The question is which of 10 crystals that contain mercury has a bulk modulus within 1 GPa of 76 GPa. Calculations with PET-MAD-S 1.6 in UPET 0.3.1 are made for one candidate after another.

For each candidate, the mean nearest-neighbour distance is available from earlier calculations. The table that follows gives these values.

```
candidate,structure,mean nearest-neighbour distance (Å)
Hg2Sn2Te3Se,C2/m,2.99
SrCa3Hg2Sn2,P-4m2,3.34
ZnHgS2,P6_3mc,2.39
LuHg,CsCl type,3.13
HgPdP4,Pc,2.29
Cd2HgSeS2,Cm,2.57
Zn2HgTe2Se,P3m1,2.62
Cd2Hg2SeS3,Pmm2,2.57
ZnHg3Se2S2,Pm,2.48
ZnCdHgTe3,Imm2,2.75
```

Within crystals that contain mercury, earlier results show a trend. Those whose mean nearest-neighbour distance is larger mostly have a bulk modulus that is lower. This trend guides which candidate is taken next.

Zn2HgTe2Se is calculated first. The result is 46 GPa. A result that is too low calls for a smaller mean nearest-neighbour distance. The candidate HgPdP4 has 2.29 Å. It yields 76 GPa. The target was 76 GPa, and this result lies within the tolerance. This crystal is therefore the one that was sought.